Locating the biaxial strain in the (001) plane at which Sr2TiMnO6 (P4/mmm) attains a target in-plane stress

Calculations with PBEsol, performed in VASP, are used to determine the biaxial strain in the (001) plane at which the in-plane stress of Sr2TiMnO6 (P4/mmm) equals 2.645 GPa to within 0.600 GPa. Calculations are available only at the following settings: -1.6, -0.8, +0.8 and +1.6 %.

A first calculation is made at −0.8 % and returns −3.187 GPa. So far the value is too low. It is known that more stretching needs more tensile stress. The search therefore moves to +1.6 %, and the result is 5.486 GPa. A linear estimate from the last two runs places the target near +0.81 %. The closest setting available is +0.8 %, which yields 2.872 GPa. The result lies within the tolerance, so the search is concluded.